We set out to find which pressure gives CoNiTe2 (P-3m1) a density of 9.234 g/cm³, within 0.060 g/cm³, by calculating with PBE in VASP 6.6.1. Any answer has to come from a short list, since runs are available at 0, 5, 10 and 20 GPa and nowhere in between.

A first calculation at 5 GPa comes out at 8.934 g/cm³. Because pressure raises the density, a value that is too low points towards 20 GPa. Running that setting yields 9.800 g/cm³. The linear estimate from the two latest runs is about 10.2 GPa. Running at 10 GPa, the nearest possible setting, gives 9.255 g/cm³. That is within the tolerance, so the search stops here.